# Searching crystals of space group R3m for a given mean nearest-neighbour distance

This search goes through 10 crystals of space group R3m for a mean nearest-neighbour distance of 2.12 Å, within 0.02 Å. MACE-MPA-0+D3(BJ) calculations in MACE 0.3.16 treat one candidate at a time.

Known mean atomic mass of the candidates:

| candidate | mean atomic mass (u) |
|---|---|
| Bi4Te3O3 | 126.67 |
| Zn2Pb3SeS4 | 95.96 |
| MgZn3CdS5 | 49.32 |
| Ca2ZrSnO6 | 38.61 |
| AlGaIn3As5 | 81.58 |
| MgAlInO4 | 32.87 |
| MgZnTe2 | 86.22 |
| Mg3ZnO4 | 25.29 |
| AlInSbP | 73.63 |
| ZnHgSe2 | 105.98 |

Among crystals of space group R3m, a higher mean atomic mass has mostly gone with a larger mean nearest-neighbour distance in earlier results. The choice follows this trend.

Starting with MgZnTe2 gives 2.69 Å. That is too high, so the next candidate has a lower mean atomic mass: Mg3ZnO4, at 25.29 u. It gives 2.11 Å. The result lies within the tolerance, so this is the crystal being sought.